**Setting the band gap of Fe3PO7 (R3m) by varying the biaxial strain in the (0001) plane**

We search for the biaxial strain in the (0001) plane that sets the band gap of Fe3PO7 (R3m) to 0.41 eV within 0.01 eV. Each run uses LDA in CP2K. All structures had been relaxed with PBE before these calculations. Calculations are available only at -2.4, -1.2, 0, +1.2 and +2.4 %.

We begin with 0 %, which gives 0.43 eV. The first value is too high. To learn which way to move, we run at -1.2 %. This gives 0.41 eV. With this result inside the tolerance, the search stops.